### Screening crystals of space group P-43m by minimum optical phonon frequency

To find a minimum optical phonon frequency of 55.76 cm⁻¹, within 2.00 cm⁻¹, among 10 crystals of space group P-43m, we evaluate the candidates one at a time with PBEsol in VASP.

Previous calculations fix the bulk modulus of every candidate. The table below gathers these results.

| candidate | bulk modulus (GPa) |
|---|---|
| Rb4SnS4 | 16.58 |
| Be4Se3O | 97.74 |
| Na2Cd3S4 | 42.06 |
| Si3Sb4 | 48.72 |
| InB3Sb4 | 79.30 |
| Ga4Sb3P | 57.54 |
| Al4Sb3As | 57.63 |
| K4SnS4 | 19.10 |
| Si7Sn | 83.84 |
| Cs4SnS4 | 14.98 |

For crystals of space group P-43m, earlier results link a higher bulk modulus to a higher minimum optical phonon frequency in most cases, and the search relies on this link.

A calculation for Be4Se3O, the first candidate, yields 143.85 cm⁻¹. To bring the result down, the next candidate is K4SnS4, whose bulk modulus of 19.10 GPa is lower. It gives 45.17 cm⁻¹. Too low, so we pick a crystal with a higher bulk modulus. The choice is Na2Cd3S4, at 42.06 GPa, which gives 54.98 cm⁻¹. This crystal fits the target of 55.76 cm⁻¹, and the search concludes after three runs in total.